Target for Pt (fcc): a longitudinal speed of sound of 4.6 km/s, within 0.1 km/s. I vary the share of Pt replaced by Ir and calculate each setting with PBEsol in VASP. I can only run the calculations at 0, 25, 50, 75 and 100 %.

I start at 100 %, which gives 5.6 km/s. With the first run at an end of the range and its value too high, only settings on one side remain. I tried 75 % and got 5.2 km/s. The value moved toward the target without reaching it, so I continue to 50 % and get 4.9 km/s. The linear estimate from the last two runs is about 25 %. Nearest setting available: 25 %. Result: 4.6 km/s. That is within the tolerance. At 25 % the value is 4.6 km/s, reached after four runs.